For ScAg (CsCl type), the share of Ag replaced by Cu was sought at which the density of states near the Fermi level equals 1.007 states/eV per atom, within 0.010 states/eV per atom. The answer was obtained from WC calculations in FLEUR MaX-R8.1. All structures used here had first been relaxed with PBEsol. Calculations are restricted to the settings 0, 25, 50, 75 and 100 %, and no others can be run.

The first run, at 25 %, gave 0.974 states/eV per atom. Too low a value was obtained, and one run does not show which way to go. A second run at 75 % gave 0.872 states/eV per atom.

A straight line through the last two runs reaches the target at about 9 %. The nearest available setting, 0 %, was run next and gave 1.029 states/eV per atom. The target of 1.007 states/eV per atom could not be met within the tolerance. It falls between the results for 0 % and 25 %, two neighbouring settings, and of these 0 % is closer, with 1.029 states/eV per atom. Interpolating linearly between the two results places the target at about 10 %.